Selecting from crystals that contain iridium by density of states near the Fermi level

One candidate at a time, the density of states near the Fermi level is calculated with r2SCAN in VASP until one of 10 crystals that contain iridium gives 0.327 states/eV per atom within 0.020 states/eV per atom. All structures had been relaxed with LDA prior to the calculations. Known in advance for all candidates: the mean atomic mass.

```
candidate     structure  mean atomic mass (u)
ZrHgIr4           F-43m                 176.8
ZrGaIr4           F-43m                 155.0
PdIrRuSi6          P3m1                  63.1
ZrZnIr4           F-43m                 154.2
TaCuIr3W            R3m                 167.5
PdIr3Si3Ge           Pm                 105.0
IrSi               Pnma                 110.2
Ga3Au2Ir2Si3         Pm                 107.2
Al3Ga3Au2Ir2         Pm                 106.8
AlIr               R-3m                 109.6
```

Earlier results for crystals that contain iridium show that a higher mean atomic mass mostly goes with a higher density of states near the Fermi level. This guides the choice of the next candidate.

First run on ZrGaIr4: 0.905 states/eV per atom. A lower mean atomic mass should lower the result. Candidate PdIrRuSi6 (63.1 u) gives 0.324 states/eV per atom. This crystal is the one sought. Search complete.